**Dependence of the minimum direct gap of LiH (rock salt) on the pressure**

At what pressure does the minimum direct gap of LiH (rock salt) come to 2.80 eV, within 0.02 eV? To find out, calculations were run with PBE in Elk 10.4.9. The crystal structures were relaxed beforehand with a different method, PBEsol. Calculations are available only at the settings 0, 5, 10 and 20 GPa.

At 5 GPa, the first calculation yields 2.89 eV. A second point is needed, as the value is too high but one run cannot show which way to go. At 10 GPa, the result is 2.80 eV. The result falls within the tolerance, which ends the search after two runs.